Goal: among 13 crystals that contain oxygen, find one with a band gap of 5.96 eV within 0.20 eV. The band gap is computed with PBE0 in VASP for one candidate after another. Structural relaxation was done separately, with HSE06, before the calculations reported here.

The mean atomic mass of each candidate is known in advance, as listed here.

\begin{tabular}{lr}
\hline
candidate & mean atomic mass (u) \\
\hline
SiO2 (I4\_1/amd) & 20.03 \\
Ca2MgO3 (P-3m1) & 25.41 \\
Mg2GeSnO6 (C2/m) & 33.59 \\
SiPbO4 (I-4) & 49.88 \\
MgZn2O3 (P-3m1) & 33.84 \\
CaO (rock salt) & 28.04 \\
SrSnO3 (I4/mcm) & 50.87 \\
Ba2TaBiO6 (C2/m) & 76.06 \\
SiGeSn2O8 (I-4m2) & 38.84 \\
SiO2 (rutile) & 20.03 \\
LaY2Al3O9 (Cm) & 36.11 \\
LaY2Sc3O9 (Cm) & 39.71 \\
Zn2SnO4 (Cmmm) & 44.78 \\
\hline
\end{tabular}

Earlier results for crystals that contain oxygen show that those with a higher mean atomic mass mostly have a smaller band gap. This relation guides the choice among the candidates. The first candidate is SiGeSn2O8, with a band gap of 4.41 eV. Below the target, so next comes Ca2MgO3, whose mean atomic mass is lower at 25.41 u. It gives 6.47 eV. The straight line through the last two results meets the target near a mean atomic mass of 28.73 u, so I ran CaO, whose mean atomic mass of 28.04 u is the closest left. It gives 6.04 eV. That matches the target of 5.96 eV, and the search ends after three runs.